We look for a crystal with a Young's modulus of 69.3 GPa, allowing 8.0 GPa. There are 9 candidates, all crystals that contain barium. The calculations use LDA in SIESTA 5.4.2, one candidate at a time. Earlier calculations give the mean nearest-neighbour distance of each candidate. The table lists them.

```json
[
  {"candidate": "BaCaLi2H6", "structure": "Fm-3m", "mean nearest-neighbour distance (Å)": 2.03},
  {"candidate": "Ba2TiPbO6", "structure": "Fm-3m", "mean nearest-neighbour distance (Å)": 2.15},
  {"candidate": "BaSiO3", "structure": "cubic perovskite", "mean nearest-neighbour distance (Å)": 2.03},
  {"candidate": "BaF2", "structure": "fluorite", "mean nearest-neighbour distance (Å)": 2.63},
  {"candidate": "Ba2GaSbO6", "structure": "P4/mmm", "mean nearest-neighbour distance (Å)": 2.14},
  {"candidate": "Ba2ZrSnO6", "structure": "P4/mmm", "mean nearest-neighbour distance (Å)": 2.23},
  {"candidate": "BaWO3", "structure": "cubic perovskite", "mean nearest-neighbour distance (Å)": 2.17},
  {"candidate": "BaPbO3", "structure": "Imma", "mean nearest-neighbour distance (Å)": 2.27},
  {"candidate": "BaAlS2F", "structure": "P4/mmm", "mean nearest-neighbour distance (Å)": 2.38}
]
```

Among crystals that contain barium, earlier results link mean nearest-neighbour distance and Young's modulus. A larger mean nearest-neighbour distance mostly means a lower Young's modulus. We pick candidates on that basis.

First candidate: Ba2GaSbO6. Result: 265.5 GPa. The value is too high. A larger mean nearest-neighbour distance should help, so we try BaAlS2F (2.38 Å). It gives 145.8 GPa. This is too high, so we need a larger mean nearest-neighbour distance. BaF2 has 2.63 Å. Its result is 72.4 GPa. This is the crystal we were looking for.